**A search among crystals of space group Pmm2 for a crystal with a given longitudinal speed of sound**

We look for a crystal among 9 crystals of space group Pmm2 whose longitudinal speed of sound is 3.854 km/s, to within 0.100 km/s. Each candidate is calculated separately with PBE, using VASP 6.6.1. The following table gives, for each candidate, the mean nearest-neighbour distance as found in earlier calculations.

```
candidate  mean nearest-neighbour distance (Å)
CaMgAsBr                                 2.706
VWC2                                     2.157
CaCdSeS                                  2.658
LiInTeO                                  2.319
FeCoNi2                                  2.480
CdHg3Te3S                                2.741
AlGaBiP                                  2.522
Al3InSb4                                 2.716
MgCdSeS                                  2.534
```

Earlier results for crystals of space group Pmm2 show that those with a larger mean nearest-neighbour distance mostly have a lower longitudinal speed of sound. This guides the choice of the next candidate. The first calculation, for CdHg3Te3S, gives 2.808 km/s. The result is below the target. We therefore choose a candidate with a smaller mean nearest-neighbour distance, namely CaCdSeS (2.658 Å), and obtain 3.841 km/s. Hence this crystal is the one we set out to find, and the search ends.